At which pressure does the density of Ta5CN4 (R-3m) come to 14.989 g/cm³, within 0.010 g/cm³? Calculations with SevenNet-l3i5 in SevenNet answer this. Calculations can be carried out for 0, 1.5, 3 and 4.5 GPa only, and at no other setting.

The first run, at 0 GPa, gives 14.842 g/cm³.

Pressure raises the density. With the value too low, this points to 1.5 GPa as the next setting. Result: 14.904 g/cm³.

By a linear estimate, the target lies at about 3.6 GPa. Running at the nearest available setting, 3 GPa, gives 14.963 g/cm³.

The result moved toward the target but did not reach it, so the search continues to 4.5 GPa, which gives 15.022 g/cm³.

The results for the adjacent settings 3 GPa and 4.5 GPa enclose 14.989 g/cm³, yet each lies outside the tolerance. The closest result belongs to 3 GPa and amounts to 14.963 g/cm³. Joining the two results by a straight line gives an estimate of about 3.7 GPa for the target.